Among 10 crystals that contain aluminium, we look for a longitudinal speed of sound of 4.02 km/s within 0.10 km/s, running r2SCAN+D3(BJ) calculations in VASP 6.6.1 for one candidate at a time.

For every candidate, the mean atomic mass is known in advance. The table lists it.

```json
[
  {"candidate": "AlSb (zinc blende)", "mean atomic mass (u)": 74},
  {"candidate": "AlGaInSb3 (P3m1)", "mean atomic mass (u)": 96},
  {"candidate": "Al2Au (antifluorite)", "mean atomic mass (u)": 84},
  {"candidate": "Al3Sb2P (Imm2)", "mean atomic mass (u)": 59},
  {"candidate": "AlGaIn2N4 (P-42m)", "mean atomic mass (u)": 48},
  {"candidate": "Al4Sb3As (P-43m)", "mean atomic mass (u)": 69},
  {"candidate": "AlGaInAs3 (P3m1)", "mean atomic mass (u)": 73},
  {"candidate": "AlSb (Pa-3)", "mean atomic mass (u)": 74},
  {"candidate": "AlP (Pa-3)", "mean atomic mass (u)": 29},
  {"candidate": "Al4PN3 (P-43m)", "mean atomic mass (u)": 23}
]
```

The search relies on earlier results for crystals that contain aluminium, in which a higher mean atomic mass mostly comes with a lower longitudinal speed of sound. The first candidate is Al2Au, and its longitudinal speed of sound comes out at 4.88 km/s. The result is too high, so we move to a crystal with a higher mean atomic mass: AlGaInSb3, with 96 u. It gives 4.09 km/s. This crystal is the one the search looks for, so it ends here.